Calculations with PET-OMAD-S (UPET 0.3.1) are used to find the share of Hf replaced by Zr that brings the transverse speed of sound of HfB2 (P6/mmm) to 5.1 km/s, within 0.1 km/s. Calculations are available only at the following settings: 0, 33.3, 66.7 and 100 %.

An initial run at 0 % gives 4.3 km/s.
With the first result, obtained at the end of the range, lying below the target, the remaining candidates all lie on one side. 66.7 % follows and yields 5.1 km/s.
This meets the target of 5.1 km/s within tolerance, and the search stops.